Find, among 13 crystals of space group P3m1, one with a Fermi velocity of 3.515 ×10⁵ m/s within 0.300 ×10⁵ m/s. Each candidate is calculated in turn with PBEsol in VASP 6.6.1. The table below lists the mean atomic mass of each candidate, known in advance.

| candidate | mean atomic mass (u) |
|---|---|
| IrPbAsP | 126 |
| TiNbN2 | 42 |
| EuSnN2 | 75 |
| NbVN | 53 |
| TiWCN | 64 |
| CoCuAuSn | 110 |
| Cd2AsBr | 95 |
| CuAgSnBi | 125 |
| CuAgPt | 122 |
| Zn2AsI | 83 |
| AgInTe2 | 119 |
| InCuO2 | 53 |
| WMoSiB | 80 |

Earlier results for crystals of space group P3m1 show that a higher mean atomic mass mostly goes with a higher Fermi velocity. This guides the choice. We start with InCuO2: 1.965 ×10⁵ m/s. Since the value is too low, EuSnN2 follows, its mean atomic mass being higher at 75 u. It yields 0.879 ×10⁵ m/s. With EuSnN2, the result departs from the target despite the rule of thumb. Mean atomic mass is therefore not everything, and we proceed. Since the value is too low, CoCuAuSn follows, its mean atomic mass being higher at 110 u. It yields 3.448 ×10⁵ m/s. The search ends here: this crystal is the one sought, after three runs.